**Surface energy across a set of films that contain magnesium**

This section looks for a surface energy of 0.692 J/m², to within 0.060 J/m², among 13 films that contain magnesium. The surface energy of each candidate is computed separately with MACE-MPA-0 in MACE 0.3.16. Values of the mean nearest-neighbour distance for all candidates were available from earlier calculations and are collected below.

| candidate | crystal structure | film | mean nearest-neighbour distance (Å) |
|---|---|---|---|
| Mg3ZnS4(11-20) | P-6m2 | 6.3 Å | 2.40 |
| MgGeN2(010) | Pna2_1 | 16.6 Å | 1.91 |
| Mg2Zn(001) | C2/m | 7.1 Å | 2.79 |
| MgZn4S5(100) | I-4 | 4.3 Å | 2.25 |
| MgO(11-20) | P6_3/mmc | 10.5 Å | 2.00 |
| MgTiO3(11-20) | R-3 | 7.6 Å | 1.90 |
| MgPbSeS(11-20) | R3m | 4.0 Å | 2.57 |
| MgZn4O5(100) | I-4 | 10.8 Å | 1.97 |
| MgZn2S3(100) | I-4m2 | 5.8 Å | 2.34 |
| LiMgN(001) | Pnma | 7.5 Å | 2.01 |
| MgCd4Te4S(010) | Cm | 6.9 Å | 2.70 |
| MgTiNi2Bi2(11-20) | R3m | 8.6 Å | 2.53 |
| MgSnO2(010) | P2_1/m | 3.5 Å | 2.02 |

Among films that contain magnesium, a larger mean nearest-neighbour distance has mostly gone with a lower surface energy in earlier results, and the search uses this as a guide. The first candidate is MgZn2S3(100), with a surface energy of 0.511 J/m². This is too low, so a crystal with a smaller mean nearest-neighbour distance is next: MgZn4S5(100), with a mean nearest-neighbour distance of 2.25 Å. It gives 0.617 J/m². The value is too low, so we turn to MgSnO2(010), whose mean nearest-neighbour distance is smaller at 2.02 Å. Its result is 0.659 J/m². This crystal satisfies the tolerance and is the one looked for, and the search concludes after three runs.